# Pressure needed to reach a target lattice parameter a in TaNbSe3 (P2_1/m)

Using PBE in SIESTA, we determine at which pressure the lattice parameter a of TaNbSe3 (P2_1/m) comes to 6.626 Å, within 0.010 Å. Calculations are available only at the following settings: 0, 2, 4 and 6 GPa.

Run one is made at 0 GPa. It gives 6.713 Å.

Because pressure usually shortens the lattice parameters, a result that is too high tells us which side to search on. The next run uses 2 GPa and gives 6.621 Å.

This is within the tolerance, so the search ends here.